At which thickness of a hydrogen-capped film with (111) faces does the ionisation energy of Si (diamond) equal 4.967 eV, within 0.010 eV? Calculations with SCAN in VASP settle it. The crystal structures were relaxed beforehand with r2SCAN. Settings are fixed in advance. They are 6.3, 9.4, 12.6 and 15.7 Å, and runs are possible at these only.

At 15.7 Å, the first calculation gives 4.938 eV.

The first run used the setting at one end of the range. Its value was too low. Only settings on one side remain. The next run uses 12.6 Å. It gives 4.969 eV.

This is within the tolerance. The search ends.